### Which shear strain between [100] and [001] yields the wanted mean nearest-neighbour distance in WSi2 (I4/mmm)

At what shear strain between [100] and [001] does the mean nearest-neighbour distance of WSi2 (I4/mmm) reach 2.574 Å, within 0.002 Å? Calculations with r2SCAN+rVV10 in VASP 6.6.1 answer this. The available settings are 0, +1.8, +3.6 and +5.4 %. No others can be computed.

The first run, at 0 %, gives 2.588 Å. The value from the first run is too high. That run used an extreme setting, so every remaining setting lies on one side. We try +3.6 % next and get 2.579 Å. Assuming a straight line through the last two runs, the target falls at about +5.6 %. The nearest setting, +5.4 %, gives 2.571 Å. The search ends without a match. The target, 2.574 Å, lies between the results for +3.6 % and +5.4 %, and both miss the tolerance. Closest: +5.4 %, giving 2.571 Å. Linear interpolation puts the target near +4.7 %.

The following table gathers the runs above in the order made.

```
strain (%)  mean nearest-neighbour distance (Å)
0                                         2.588
3.6                                       2.579
5.4                                       2.571
```